**Determination of the biaxial strain in the (0001) plane at which BaMg2Sb2 (P-3m1) attains a specified strain normal to the plane**

Calculations with PET-OMAD-S+D3(BJ) in UPET 0.3.1 are used to establish the biaxial strain in the (0001) plane that gives BaMg2Sb2 (P-3m1) a strain normal to the plane of −0.563 %, to within 0.100 %. Only the settings -1.6, -0.8, +0.8 and +1.6 % can be used for runs.

The first run, at +1.6 %, gives −1.329 %. The current value being too low, the next setting is taken on the side indicated by the fact that a crystal that is stretched in a plane usually gets thinner across it. At +0.8 %, −0.630 % is found. With this result inside the tolerance, the search is complete after two runs.